PBEsol calculations in VASP 6.6.1 are used to find at which biaxial strain in the (0001) plane the mean nearest-neighbour distance of NiBiO3 (R3c) equals 2.0381 Å, within 0.0010 Å. Calculations can be carried out only at the following settings: -0.8, 0, +0.8 and +1.6 %.

The search starts at 0 %, which gives 2.0213 Å. Physically, stretching a crystal usually moves its atoms apart. The value so far being too low, the next run uses +1.6 % and produces 2.0383 Å. The search is complete, since this value is within the tolerance.